Target: a minimum direct gap of 2.772 eV for Li2BiAsF12 (P-1), within 0.005 eV, set by biaxial strain in the (001) plane. Runs use PBE in the unnamed plane-wave code. Runs can be performed at -0.8, 0, +0.8 and +1.6 % and at no other setting.

The first run, at 0 %, gives 2.835 eV. The value is too high. With only one run, the direction is unknown, so +0.8 % is tried next and gives 2.804 eV. The last two runs, joined by a straight line, reach the target at about +1.63 %. The run at +1.6 %, the nearest setting, yields 2.770 eV. The result is within the tolerance, so the search stops here, after three runs.